**A screen of crystals that contain nickel by volume per atom**

Which of 12 crystals that contain nickel had a volume per atom of 11.11 Å³, within 0.20 Å³? The volume per atom was calculated for one candidate at a time with PBE in VASP 6.6.1.

The mean atomic mass was already known for every candidate, as the table below lists.

```
candidate,structure,mean atomic mass (u)
InNi6Si6,P6/mmm,49
DyNi2Ge,Pnma,88
CoNi2Pt3Si3,P3m1,94
Be12Ni,I4/mmm,13
Ni3GeB,I4/mcm,52
Ba2MnNiO6,P4/mmm,48
Ni3Pd,I4/mmm,71
TbNi5Sb,R-3m,82
Er4Ni13B4,Cmmm,70
LaAlNi,P-62m,75
NiAg,P4/mmm,83
Ni3Sb,Cu3Au type,74
```

This rule held for crystals that contain nickel in earlier results: those with a higher mean atomic mass mostly had a larger volume per atom. It shaped the order of the search.

TbNi5Sb was calculated first. Its volume per atom came to 14.29 Å³.

That was too high, so the next candidate had a lower mean atomic mass: Ni3GeB, with 52 u. It gave 11.16 Å³.

That was close enough to 11.11 Å³, so this crystal was the one the search had been looking for. It took two runs.